The biaxial strain in the (001) plane is varied until the calculated density of SiGe4Sn3 (Cm) comes within 0.006 g/cm³ of 5.173 g/cm³. All runs use MACE-MPA-0 in MACE 0.3.16. The admissible settings for a run are limited to -1, -0.5, 0, +0.5 and +1 %.

At 0 %, the first run yields 5.120 g/cm³. At this stage the result was too low. It is known that stretching a crystal usually lowers its density. Accordingly, the search moved to -0.5 %, where the calculated value was 5.148 g/cm³.

Drawing a straight line through the two latest results gives about -0.95 % for the target. The run is made at -1 %, the nearest available setting, and yields 5.177 g/cm³. This satisfies the tolerance. In total the search comprised three runs.